### Which biaxial strain in the (100) plane gives CoPtSiGe (Pm) the right volume per atom

Here we're looking for the biaxial strain in the (100) plane that gives CoPtSiGe (Pm) a volume per atom of 13.50 Å³, within 0.04 Å³. The calculations are done with PBEsol in VASP 6.6.1. Keep in mind that the choices are -1.5, 0, +1.5 and +3 %. We can't do a run at any other setting.

At 0 %, the result is 13.72 Å³.

We know that stretching a crystal usually gives it more volume. With the current value too high, the sensible next step is -1.5 %, and that gives 13.51 Å³. That does it: at -1.5 % we get 13.51 Å³, which meets the target of 13.50 Å³ after two runs.